This section describes a search for the biaxial strain in the (0001) plane that brings the density of ZnS (P6_3mc) to 4.16 g/cm³, with a tolerance of 0.01 g/cm³. All runs use PBEsol in VASP. Runs are restricted to the settings -1.6, -0.8, 0, +0.8 and +1.6 %.

At 0 %, a value of 4.21 g/cm³ is obtained in the first run. Because stretching a crystal usually lowers its density and the current value is too high, +0.8 % is chosen for the next run. It yields 4.16 g/cm³. This is within the tolerance around the target of 4.16 g/cm³, and the search is ended after two runs.